The search looks for the pressure that brings the lattice parameter a of Sc (hcp) to 3.141 Å within 0.004 Å, using LDA calculations in GPAW. Runs are possible only at 0, 2, 4 and 6 GPa.

The search starts at 2 GPa with a result of 3.195 Å. The current value is too high. Since pressure usually shortens the lattice parameters, the next run uses 4 GPa, which gives 3.165 Å. The last two runs give a linear estimate of about 5.6 GPa, so the next run is at 6 GPa, the nearest available setting. It gives 3.139 Å. The target is met at 6 GPa, with 3.139 Å.